Using PBEsol in VASP 6.6.1, we search for the biaxial strain in the (001) plane at which the mean nearest-neighbour distance of Al2GaBAs4 (P-42m) equals 2.275 Å to within 0.002 Å. The calculations, however, can be carried out only at -1.2, 0, +1.2 and +2.4 %, so any answer has to come from among these settings.

We begin at 0 %, where the calculation yields 2.259 Å. We know that stretching a crystal usually moves its atoms apart. With the current value too low, this points us toward +2.4 %, and the run there gives 2.281 Å. If we draw a straight line through the last two results, it meets the target at roughly +1.7 %. We therefore run at +1.2 %, the closest setting available, and obtain 2.270 Å. The target of 2.275 Å falls between the results for +1.2 % and +2.4 %, two adjacent settings, and neither is close enough to count. We therefore report the closer one, +1.2 %, with 2.270 Å, and note that a linear estimate puts the target at about +1.7 %.